We look for the strain along [0001] under uniaxial stress at which MgZnO2 (P3m1) has a band gap of 3.55 eV, within 0.01 eV. The runs use HSE06@PBE in GPAW. Before these calculations, the structures were relaxed with PBEsol. Runs can be carried out at 0, +1.5, +3 and +4.5 % and at no other setting.

First run: 0 %, result 3.58 eV. The first run lies at a limit of the range, and its result is too high. Only one direction is left. The run at +3 % gives 3.50 eV.

Fitting a straight line to the last two runs gives roughly +1.1 %. The closest setting is +1.5 %, where the value is 3.54 eV. The deviation from the target 3.55 eV is within the tolerance. The search ends here.